Runs with LDA in CP2K were used to locate the biaxial strain in the (0001) plane at which the in-plane stress of Ge (P6_3/mmc) equals 2.24 GPa to within 0.40 GPa. Calculations can only be done at -2.4, -1.2, +1.2 and +2.4 %.

The first run, at −1.2 %, gives −2.33 GPa. So far the value is too low. The next setting follows from the fact that more stretching needs more tensile stress, which points to +2.4 %. Its result is 3.93 GPa.

From the last two runs, a linear estimate lands at about +1.4 %. At +1.2 %, the closest setting available, the result is 2.09 GPa. With this result inside the tolerance, the search is complete after three runs.